# Ionisation energy screening of films that contain oxygen against a target value

Which of 15 films that contain oxygen has an ionisation energy of 3.9 eV, within 0.1 eV? To answer this, candidates are calculated one after another using PBEsol in SIESTA.

The band gap of each candidate is known from earlier calculations and is listed below.

\begin{tabular}{lrrr}
\hline
candidate & crystal structure & film & band gap (eV) \\
\hline
YAlO3(11-20) & P3m1 & 5.0 Å & 3.6 \\
YNbO4(001) & P2/c & 5.3 Å & 4.0 \\
GaAgO2(110) & I-42d & 5.4 Å & 1.0 \\
LaScO3(001) & Pnma & 5.6 Å & 3.4 \\
La2LuYO6(11-20) & P3m1 & 5.6 Å & 2.9 \\
SiSnSeO3(010) & – & 9 Å, Se at the surface & 0.7 \\
LaNbO4(001) & I4\_1/a & 8.8 Å & 3.7 \\
Lu2O3(0001) & P-3m1 & 5.6 Å & 3.3 \\
Na2SO4(010) & Fddd & 4.9 Å & 4.7 \\
NaAgO(110) & I4/mmm & 13.2 Å & 1.5 \\
Na3LiO2(111) & – & 13 Å, Li at the surface & 2.1 \\
MgZn3O4(100) & Imm2 & 6.9 Å & 1.5 \\
BaHfAg2O4(010) & C2/m & 5.1 Å & 0.9 \\
NaLi9O5(311) & – & 14 Å, Na at the surface & 1.8 \\
NaHO(010) & P2\_1/m & 6.8 Å & 3.0 \\
\hline
\end{tabular}

The choice is guided by earlier results for films that contain oxygen, in which a larger band gap usually accompanies a higher ionisation energy. The first candidate is La2LuYO6(11-20), whose ionisation energy comes out at 3.7 eV. Since the result is below the target, NaHO(010) is chosen next for its larger band gap of 3.0 eV. Its result is 3.9 eV. With this the search is complete after two runs: this is the crystal required.